Using r2SCAN in Quantum ESPRESSO 7.5, the minimum direct gap of 11 crystals of three elements is calculated one at a time until one comes to 4.11 eV, within 0.10 eV. The relaxation of the structures was done separately, with rev-vdW-DF2, before these calculations. Here are the candidates with their mean atomic masses, which are known in advance:

```
candidate	structure	mean atomic mass (u)
WMoS4	P-6m2	68
PtBrCl	Cc	103
AlBN2	Pmmn	16
ScB2N3	Fmm2	18
AlBN2	Pmma	16
AlB2N3	Fmm2	15
AlBN2	P-6m2	16
Al3B5N8	Imm2	15
ScBN2	P3m1	21
Al2PN	P-6m2	25
AlBN2	P3m1	16
```

Earlier results for crystals of three elements show that those with a higher mean atomic mass mostly have a smaller minimum direct gap, so I used that to guide the choice. The first candidate was Al2PN, with a minimum direct gap of 1.21 eV. The value is too low, so the next choice was AlB2N3, whose mean atomic mass is lower at 15 u. It came out at 4.20 eV. That matches the target of 4.11 eV within the tolerance, so this is the crystal I was looking for. It took two runs to find it.